The aim is to find the strain along [0001] under uniaxial stress at which the mean nearest-neighbour distance of Ge5Sn3 (P3m1) reaches 2.515 Å, to within 0.001 Å. The mean nearest-neighbour distance is calculated with GFN1-xTB in tblite 0.8.0. Calculations are available only at the following settings: -3.6, -2.4, -1.2 and 0 %.

A first calculation at 0 % gives 2.532 Å. As the result to date is too high, and because stretching a crystal usually moves its atoms apart, the search moves to -1.2 %. This gives 2.523 Å.

A linear estimate based on the last two runs gives about -2.3 %. Taking the nearest available setting, -2.4 %, the result is 2.515 Å. The result agrees with the target of 2.515 Å within the tolerance, so the search stops here.